## Choosing biaxial strain in the (0001) plane to set the mean nearest-neighbour distance of ZrSn3Se4S4 (P3m1)

I search for the biaxial strain in the (0001) plane that brings the mean nearest-neighbour distance of ZrSn3Se4S4 (P3m1) to 2.637 Å ± 0.002 Å, calculating with PBE+D3(BJ) in VASP. Runs are available at -1.2, 0, +1.2 and +2.4 % and at no other settings.

The first run, at +2.4 %, gives 2.661 Å.

My current result is too high, and stretching a crystal usually moves its atoms apart. I therefore chose 0 % and obtained 2.638 Å. The value is close enough to 2.637 Å, so I end the search after two runs.